We ask which of 9 films with (110) faces that contain antimony has an electron affinity of 3.856 eV, within 0.030 eV. The electron affinity is calculated with PBE in Quantum ESPRESSO, one candidate at a time.

The mean nearest-neighbour distance of every candidate is already known from earlier calculations and is collected below.

| candidate | crystal structure | film | mean nearest-neighbour distance (Å) |
|---|---|---|---|
| Al3SbAs2(110) | – | 12 Å, Sb at the surface | 2.489 |
| In2SbAs(110) | – | 9 Å, As at the surface | 2.744 |
| InSb(110) | – | 9 Å, Sb at the surface | 2.857 |
| Ga2SbAs(110) | – | 9 Å, As at the surface | 2.563 |
| In2SbP(110) | – | 9 Å, P at the surface | 2.675 |
| AlSb(110) | zinc blende | 6.6 Å | 2.686 |
| GaSb(110) | – | 9 Å, Sb at the surface | 2.678 |
| In2BiSb(110) | – | 9 Å, Bi at the surface | 2.874 |
| Ga2SbP(110) | – | 9 Å, P at the surface | 2.488 |

Earlier results give a useful pointer here: among films with (110) faces that contain antimony, those with a larger mean nearest-neighbour distance tend, in most cases, to have a smaller electron affinity. The first candidate is Ga2SbAs(110), and its electron affinity comes out as 4.166 eV. Since the value is too high, we move to a crystal with a larger mean nearest-neighbour distance, namely AlSb(110) at 2.686 Å. Its result is 4.856 eV. Contrary to the expected tendency, AlSb(110) lies further from the target. The mean nearest-neighbour distance alone does not decide the outcome, and we continue. As the value is too high, the next candidate should have a larger mean nearest-neighbour distance. For In2BiSb(110), with 2.874 Å, the calculation gives 3.652 eV. Fitting a straight line to the last two results places the target at a mean nearest-neighbour distance of about 2.842 Å. Among those left, InSb(110) with 2.857 Å comes closest, and the calculation returns 3.872 eV. That crystal meets the target within the tolerance, so the search concludes here, having taken four runs.